The question: at which biaxial strain in the (110) plane does the lattice thermal conductivity at 300 K of Al3AsP2 (I-4m2) reach 43.9 W/(m K), within 0.1 W/(m K)? Calculations with PET-OMat-S in UPET answer it. Only the settings -0.5, 0, +0.5 and +1 % are open to us.

The starting point is 0 %. There the value is 43.4 W/(m K).

The value lies below the target. One point does not fix the direction. So we try -0.5 % next, which gives 43.9 W/(m K).

This meets the target within the tolerance. The search took two runs.